Target: a lattice parameter a of 3.91 Å for SrTiO3 (P4mm), within 0.01 Å. Setting: pressure. Method: LAK in VASP. The available settings are limited to 0, 5, 10, 15 and 20 GPa.

Run one is at 0 GPa and comes out at 3.94 Å. The value so far is too high. Since pressure usually shortens the lattice parameters, the next run uses 5 GPa, which gives 3.91 Å. That falls within tolerance, which finishes the search in two runs.